A maximum zone-centre phonon frequency without LO shift of 607 cm⁻¹, to within 20 cm⁻¹, is sought among 17 crystals that contain iron. Each candidate in turn is calculated with PET-OMat-S in UPET 0.3.1.

Previous calculations give the mean nearest-neighbour distance for each of the candidates. These values are set out in the table that follows.

\begin{tabular}{lrr}
\hline
candidate & structure & mean nearest-neighbour distance (Å) \\
\hline
Fe3CoNiPt & P4mm & 2.51 \\
InFe2Co4Si & R-3m & 2.39 \\
FeCo3Ni3Pt & P4mm & 2.50 \\
Fe4CoNi2Pt & P4mm & 2.49 \\
Fe3Co4Pt & P4/mmm & 2.45 \\
MnFe2Pd3 & P2/m & 2.63 \\
La4Mn3FeSi4 & Pmm2 & 2.61 \\
Fe3GeC & Pm-3m & 2.02 \\
AlFe4Pd2Bi & R3m & 2.54 \\
FeCo3 & Cu3Au type & 2.50 \\
Fe2Co3Pd3 & P-4m2 & 2.58 \\
Fe2Co3Cu3 & P-4m2 & 2.51 \\
ZnFeNiAg & Pmm2 & 2.59 \\
KScFe2O4 & P4/mmm & 2.14 \\
Ta2FeBiO8 & Cm & 2.01 \\
Fe2WMoO8 & P2 & 1.91 \\
MnFeCo3Pd3 & Amm2 & 2.55 \\
\hline
\end{tabular}

Earlier results for crystals that contain iron show that those with a larger mean nearest-neighbour distance mostly have a lower maximum zone-centre phonon frequency without LO shift. This trend, which holds for crystals that contain iron, guides the choice of candidates.

For Fe2WMoO8, the first candidate, the maximum zone-centre phonon frequency without LO shift comes out at 838 cm⁻¹.

Too high, so the search moves to a larger mean nearest-neighbour distance. KScFe2O4, at 2.14 Å, yields 616 cm⁻¹.

The target is reached with KScFe2O4, at 616 cm⁻¹.